I wanted to find the biaxial strain in the (0001) plane at which W2Se3S (P3m1) has a volume per atom of 19.769 Å³, give or take 0.040 Å³, and used PET-MAD-S 1.6+D3(BJ) in UPET to get there. For this I'm restricted to runs at -0.75, 0, +0.75 and +1.5 %.

My first run was at 0 %, which gives 20.004 Å³. At this point the value is too high. Since stretching a crystal usually gives it more volume, I moved to -0.75 %, which gave 19.758 Å³. Since this is within the tolerance, I ended the search here.